This entry searches 12 crystals that contain germanium for one with a formation energy of −0.6364 eV/atom, allowing 0.0600 eV/atom. I calculate candidates in turn with PBEsol, using SIESTA.

Earlier calculations provide the volume per atom for all candidates, listed here.

```
candidate     structure  volume per atom (Å³)
Hf5GeN8              Pm                  15.2
WMoGe               R3m                  15.7
Pd4SiGe          Pmn2_1                  14.5
Si4Ge5Sn          I-4m2                  23.1
Si2GeSnO8          Imm2                   9.5
RuGeO4             Cmmm                  10.1
Ti3CoPd2Ge3        Amm2                  14.7
CsLaAl2Ge2         Pmm2                  26.9
NaGe3        Cu3Au type                  19.3
Co3NiGe4             R3                  12.2
Ge2Sn2Te3Se          Cm                  28.3
SrGeCO             P3m1                  19.0
```

For crystals that contain germanium, earlier results suggest that a larger volume per atom mostly goes with a higher formation energy, and the choice of candidates follows this.

Starting with NaGe3, the formation energy is 0.0698 eV/atom. Too high, so I pick Pd4SiGe, whose volume per atom is smaller at 14.5 Å³. Its result is −0.6300 eV/atom. That matches the target of −0.6364 eV/atom, and the search stops after two runs.